The aim is to find, among 10 crystals that contain boron, one whose elastic constant C44 is 210 GPa within 6 GPa. Candidates are done one at a time, with MACE-MPA-0 in MACE 0.3.16.

Earlier calculations give the volume per atom for each candidate. They are listed below.

```
candidate  structure  volume per atom (Å³)
GaB3Sb4        P-43m                 20.81
AlB2N3         I-4m2                  7.37
ThB2C           R-3m                 12.53
B4PN3          P-43m                  7.62
CoMoB          P-62m                 10.20
B6Sb            R-3m                 10.60
MoB2        I4_1/amd                  8.68
MgZrB2O6         R-3                 10.30
Al2RuB6         R-3m                  8.43
InB5Sb4P2       P3m1                 18.61
```

Earlier results on crystals that contain boron give a trend. Where the volume per atom is larger, the elastic constant C44 is mostly lower. The choice of candidate follows it.

ThB2C goes first and gives 63 GPa. The result is below the target, so a crystal with a smaller volume per atom comes next. This is AlB2N3, with 7.37 Å³. Its result is 206 GPa. Its value meets the target of 210 GPa. This is the crystal that was looked for.